Which of the crystals that contain zinc reaches a chosen density

The task is to find, among 12 crystals that contain zinc, a crystal with a density of 7.856 g/cm³ within 0.200 g/cm³. We use WC in GPAW and treat the candidates one by one. Each candidate comes with a known mean atomic mass, listed here.

| candidate | structure | mean atomic mass (u) |
|---|---|---|
| KZnBi | P4/nmm | 104 |
| ZnCd2SeS2 | I-4m2 | 72 |
| Zn2SeS | R-3m | 60 |
| ZnSnP2 | I-42d | 62 |
| ZnBeTe2 | P-4m2 | 82 |
| ZnHgSe2 | P3m1 | 106 |
| Zn2Au | antifluorite | 109 |
| HfZnO3 | R3c | 58 |
| ZnAlGaO4 | Imma | 32 |
| MgZnS2 | P-4m2 | 38 |
| ZnS2 | Pa-3 | 43 |
| SrZn2As2 | P-3m1 | 74 |

Earlier calculations on crystals that contain zinc reveal a trend: the crystals with a higher mean atomic mass mostly show a higher density as well. The search follows this trend.

We take ZnCd2SeS2 first and obtain a density of 5.051 g/cm³.

Since the result falls short of the target, the next candidate has a higher mean atomic mass. We take Zn2Au (109 u) and find 10.048 g/cm³.

Since the result exceeds the target, the next candidate has a lower mean atomic mass. We take ZnBeTe2 (82 u) and find 5.508 g/cm³.

The last two results, joined by a straight line, point to a mean atomic mass of about 96 u. Of the candidates left, KZnBi (104 u) comes closest, and its calculation returns 5.775 g/cm³.

This result is too low, so we turn to a crystal with a higher mean atomic mass: ZnHgSe2, whose mean atomic mass is 106 u. It gives 6.887 g/cm³.

After five runs, the search ends without a match. The results so far, together with the rule that guides the search, place the wanted crystal at a mean atomic mass between 106 u and 109 u, but none of the untried candidates falls in that range. The closest result belongs to ZnHgSe2, at 6.887 g/cm³.